Among 15 crystals of space group P3m1 that contain selenium, a crystal is sought whose band gap lies within 0.050 eV of 1.129 eV. The band gap is obtained candidate by candidate from PBEsol calculations in Quantum ESPRESSO.

The formation energy of each candidate is known from earlier calculations and is listed below.

```json
[
  {"candidate": "Zn4TeSe3", "formation energy (eV/atom)": -0.5698},
  {"candidate": "Cd2Hg2TeSe3", "formation energy (eV/atom)": -0.3271},
  {"candidate": "Zn2HgTe2Se", "formation energy (eV/atom)": -0.3106},
  {"candidate": "Ca4SbAsSe", "formation energy (eV/atom)": -1.2031},
  {"candidate": "ScAuSe2", "formation energy (eV/atom)": -0.8971},
  {"candidate": "Mg4Cd4Te7Se", "formation energy (eV/atom)": -0.6160},
  {"candidate": "Cd6Se5S", "formation energy (eV/atom)": -0.5633},
  {"candidate": "Be5CdSe6", "formation energy (eV/atom)": -0.6931},
  {"candidate": "HgPb5TeSe5", "formation energy (eV/atom)": -0.3137},
  {"candidate": "ZnPbSeS", "formation energy (eV/atom)": -0.4681},
  {"candidate": "MgCd2Te2Se", "formation energy (eV/atom)": -0.6236},
  {"candidate": "MgCdHgSe3", "formation energy (eV/atom)": -0.6464},
  {"candidate": "Cr5FeTe3Se3", "formation energy (eV/atom)": -0.0416},
  {"candidate": "ZnHgTeSe", "formation energy (eV/atom)": -0.3101},
  {"candidate": "Zn6Cd2SeS7", "formation energy (eV/atom)": -0.7349}
]
```

Within crystals of space group P3m1 that contain selenium, earlier results suggest that the band gap is mostly smaller where the formation energy is higher. The candidates are chosen with this in mind. The first candidate is Zn2HgTe2Se, whose band gap comes out as 0.000 eV. The last result is too low, so a crystal with a lower formation energy was taken next: ScAuSe2, with a formation energy of −0.8971 eV/atom. It gave 0.000 eV. Since the value falls short of the target, the next candidate was chosen with a lower formation energy. This is Ca4SbAsSe, at −1.2031 eV/atom, and the result was 1.114 eV. This crystal meets the requirement, and the search is accordingly closed.